We ask at which biaxial strain in the (001) plane the density of TiAlPt2 (P4/mmm) reaches 13.592 g/cm³, within 0.020 g/cm³, and answer with HSE06 calculations in the unnamed code. Runs are available at -3, -2, -1 and 0 % and at no other setting.

At 0 %, the first calculation yields 13.199 g/cm³. The value so far is too low. Since stretching a crystal usually lowers its density, the search moves to -1 %, which gives 13.356 g/cm³. The change points the right way but falls short. We go on to -2 % and obtain 13.498 g/cm³. The linear estimate from the last two runs points to about -2.7 %, so we run at -3 %, the closest available setting. It yields 13.594 g/cm³. This falls inside the tolerance, and no further run is needed.